### Picking one of the crystals of space group R3m that contain nitrogen by its mean nearest-neighbour distance

This section searches 10 crystals of space group R3m that contain nitrogen for one with a mean nearest-neighbour distance of 1.7257 Å. A deviation of 0.0200 Å is allowed. Each candidate is calculated separately with LDA in CP2K 2026.2. The mean atomic mass is already known for every candidate. It is listed in the table below.

| candidate | mean atomic mass (u) |
|---|---|
| In5AsP3N | 75.60 |
| Al2Ga3As3N2 | 51.59 |
| B5P3N2 | 17.50 |
| Al2PN | 24.74 |
| AlTlPN | 69.09 |
| YSc3Al3N7 | 28.77 |
| ScInN2 | 46.95 |
| AlBPN | 20.69 |
| TiN | 30.94 |
| AlInSbN | 69.39 |

The choice of candidate follows earlier results. For crystals of space group R3m that contain nitrogen, the mean atomic mass and the mean nearest-neighbour distance mostly rise together.

The first candidate is AlBPN. Its mean nearest-neighbour distance comes out as 1.7540 Å. Since the value is too high, the search moves to a lower mean atomic mass. The next candidate is B5P3N2, with 17.50 u. It gives 1.7216 Å. The result lies within the tolerance. This crystal is the answer, found after two runs.